At what strain along [100] under uniaxial stress is the Fermi velocity of FeSi2 (P4/mmm) equal to 2.35 ×10⁵ m/s, within 0.01 ×10⁵ m/s? We settle this with PBEsol calculations in Elk 10.4.9. For the structures, we relied on a prior relaxation with PBE. Calculations can be done at -1.5, -0.75, 0, +0.75 and +1.5 % and at no other settings.

The first run, at 0 %, gives 2.33 ×10⁵ m/s. Too low so far. A second run at +0.75 %, to learn the direction, gives 2.29 ×10⁵ m/s. The last step went the wrong way, and a run at -1.5 %, on the other side, gives 2.38 ×10⁵ m/s. The last two runs, joined by a straight line, point to roughly -0.75 %. We take -0.75 %, the nearest option, which gives 2.35 ×10⁵ m/s. This lands close enough to 2.35 ×10⁵ m/s, and we stop.